Search over share of W replaced by Mo for W2SeS3 (single layer). Target effective electron mass: 0.454 mₑ ± 0.007 mₑ. Method r2SCAN, program VASP. Runs are possible only at 0, 25, 50, 75 and 100 %.

Run 1: 50 %, result 0.392 mₑ.

Result too low, direction unknown. At 0 %: 0.312 mₑ.

The last two runs put the target at about 89 % on a straight line. The closest setting, 100 %, gives 0.452 mₑ.

This is within tolerance of the target, so the search ends.